Determination of the biaxial strain in the (0001) plane that sets the minimum direct gap of ZnGeN2 (R3m)

This section determines the biaxial strain in the (0001) plane for which ZnGeN2 (R3m) has a minimum direct gap of 0.367 eV, with a tolerance of 0.020 eV. The calculations were done with VASP at the mBJ level. The calculations were performed on structures previously relaxed with LDA. Settings other than -1.6, -0.8, 0 and +0.8 % cannot be run.

At 0 %, the calculated value is 0.249 eV. The value is too low, and the direction of change is not yet known, so a second run is made at -0.8 %, giving 0.333 eV. The target has not yet been reached in this direction, and -1.6 % is tried next. The result is 0.415 eV. The search ends without a match. Between the adjacent settings -1.6 % and -0.8 % the result crosses the target of 0.367 eV, yet both results lie outside the tolerance. Best result: 0.333 eV, at -0.8 %. Estimated setting for 0.367 eV by linear interpolation: about -1.13 %.